# Biaxial strain in the (001) plane and the in-plane stress of TiCo (CsCl type)

Sought here is the biaxial strain in the (001) plane at which TiCo (CsCl type) attains an in-plane stress of −4.36 GPa, within 0.50 GPa, as calculated with MEAM in LAMMPS. Calculations can only be run at -1.5, -0.75, +0.75 and +1.5 %.

At +1.5 %, the first run gives 4.94 GPa. Because more stretching needs more tensile stress, a value that is too high calls for a move toward −0.75 %. The run there gives −2.40 GPa.

Drawing a straight line through the last two results puts the target near −1.35 %, so the next run is at −1.5 %. It gives −4.64 GPa. Since the result falls within the tolerance of the target, the search ends.

Below, the runs appear in the sequence in which they were carried out.

| strain (%) | in-plane stress (GPa) |
|---|---|
| 1.5 | 4.94 |
| −0.75 | −2.40 |
| −1.5 | −4.64 |